**Screening crystals that contain hafnium for a target minimum direct gap**

Sought here is a crystal among 8 crystals that contain hafnium with a minimum direct gap of 2.113 eV, within 0.100 eV. Values come from HSE06@PBE in GPAW 26.7.0, one candidate at a time. Structures used here were relaxed beforehand with PBE.

The table below lists the mean atomic mass of each candidate, which is already known.

```
candidate,structure,mean atomic mass (u)
HfSiC2,R3m,57.65
ZrHfSe4,P4/nbm,97.60
HfSnS4,Imma,70.91
Hf5GeN8,R-3m,76.94
Hf2S3O,P2_1,78.19
HfSiGe2O8,P3,39.99
BaHf2SnO6,Pmm2,70.90
HfSi2GeO8,P2/m,36.27
```

For crystals that contain hafnium, a higher mean atomic mass has mostly gone with a smaller minimum direct gap in earlier results. The choice is guided by that. With HfSnS4 as the starting point, the result is 1.080 eV. With the value too low, HfSiC2 is tried next for its lower mean atomic mass of 57.65 u. Result: 2.122 eV. The search ends here, after two runs: this crystal meets the target, 2.113 eV.